### Solution: choosing among crystals that contain tungsten by density

Here the candidates are 14 crystals that contain tungsten, and the target is a density of 15.9 g/cm³ within 0.4 g/cm³. We compute it with SCAN+rVV10 in VASP 6.6.1 for one crystal at a time. The mean atomic mass is already known for every candidate and is listed below.

| candidate | mean atomic mass (u) |
|---|---|
| MgPt2W (P4/mmm) | 150 |
| WS2 (R3m) | 83 |
| Ag2WO4 (spinel) | 66 |
| GaWBiO6 (P312) | 62 |
| RuWO4 (Cmmm) | 58 |
| WMoSi4 (P4/mmm) | 65 |
| Ti2WSi6 (C222) | 50 |
| Ti2TaW5 (I4/mmm) | 149 |
| TaNb2W5 (I4/mmm) | 161 |
| WO2 (rutile) | 72 |
| TaW5Mo2 (I4/mmm) | 162 |
| Ag4WMoO8 (F-43m) | 60 |
| SrMnWO6 (P312) | 47 |
| WMo (Cmmm) | 140 |

In earlier work on crystals that contain tungsten, crystals with a higher mean atomic mass mostly had a higher density. We rely on this trend, within crystals that contain tungsten, to pick the next candidate. The first candidate is RuWO4, and its density comes out as 8.9 g/cm³. The result is below target, so WMo, with a higher mean atomic mass of 140 u, is next. It gives 14.9 g/cm³. The linear estimate through the last two points is a mean atomic mass of about 154 u. We calculate MgPt2W, whose mean atomic mass of 150 u is closest, and get 16.7 g/cm³. Drawing a straight line through the last two results, we expect the target at a mean atomic mass of roughly 146 u. We take Ti2TaW5 (149 u) and obtain 15.8 g/cm³. We have found the crystal we were looking for, after four runs.